The aim was to find the strain along [11-20] under uniaxial stress at which the volume per atom of MgCdS2 (P3m1) reached 24.592 Å³, within 0.010 Å³. Calculations with CHGNet 0.3.0 in the chgnet package were used. Runs were possible only at -3, -2, -1 and 0 %.

Run 1 was made at 0 % and gave 24.733 Å³. It is known that stretching a crystal usually gives it more volume. Because the current value was too high, -2 % was chosen next. It gave 24.627 Å³. A linear estimate from the last two runs put the target near -2.7 %. The run at -3 %, the closest setting available, gave 24.567 Å³. No available setting satisfied the tolerance. The two neighbouring runs, -3 % and -2 %, enclosed 24.592 Å³ between them. The nearer result belonged to -3 % (24.567 Å³), and linear interpolation indicated about -2.6 %.

For reference, each run is listed below in order of execution.

```
strain (%)  volume per atom (Å³)
0                         24.733
-2                        24.627
-3                        24.567
```